We search 12 crystals that contain oxygen for a density of 9.22 g/cm³, within 0.20 g/cm³. Each candidate needs its own calculation. These use optB88-vdW in VASP 6.6.1. The following table gives the known mean atomic mass of every candidate.

| candidate | structure | mean atomic mass (u) |
|---|---|---|
| SnO2 | P4_2/mnm | 50 |
| Ag2O | Pn-3m | 77 |
| TiO | WC type | 32 |
| MgO2 | Pa-3 | 19 |
| HfO2 | rutile | 70 |
| CdO | rock salt | 64 |
| TiO | P4/mmm | 32 |
| Al2O3 | R-3c | 20 |
| FePbO3 | cubic perovskite | 62 |
| SnO | P4/nmm | 67 |
| HfO2 | Pca2_1 | 70 |
| SiO2 | P6_422 | 20 |

We know something about crystals that contain oxygen from earlier results. Their mean atomic mass and density mostly rise together. So a candidate with a higher mean atomic mass likely has a higher density.

We start with FePbO3. The result is 9.00 g/cm³. Too low. We move to a higher mean atomic mass and choose CdO (64 u). The result is 7.92 g/cm³. The value for CdO is further from the target than before. The mean atomic mass alone does not decide the outcome. We keep searching. We are below the target. Next is HfO2 (rutile), with a higher mean atomic mass of 70 u. Its result is 9.25 g/cm³. The result is close enough to the target. This crystal is the answer.